Target volume per atom for Si7Ge2C5 (R3m): search over pressure

The aim is to find the pressure at which the volume per atom of Si7Ge2C5 (R3m) reaches 12.32 Å³, within 0.02 Å³. This is determined by calculations with LDA in CP2K. Runs can be performed at 0, 1, 2 and 4 GPa, and at no other setting.

The first run, at 0 GPa, gives 12.75 Å³. It is known that pressure lowers the volume per atom. As the value was too high, the search moved to 1 GPa, and the result was 12.62 Å³.

A straight line through the last two runs reaches the target at about 3.3 GPa. The nearest available setting is 4 GPa, which gives 12.33 Å³. This lies within the tolerance of the target value, and the search ends here.